### ScN (rock salt): determination of the share of N replaced by C that yields a target volume per atom

For ScN (rock salt), the share of N replaced by C is varied until the volume per atom comes within 0.070 Å³ of 12.801 Å³, with each setting calculated in the unnamed plane-wave code at the PBE level. Runs are restricted to the settings 0, 25, 50, 75 and 100 %.

At 50 %, a value of 12.133 Å³ is obtained in the first run.
Because a single run gives no indication of how the setting should be changed to raise the value, a second run is performed at 25 %. The result is 11.798 Å³.
A linear estimate places the target at about 100 %. Since 100 % is the nearest setting available, the next run is made there, with a result of 12.831 Å³.
This result is accepted as within the tolerance, and the search is concluded.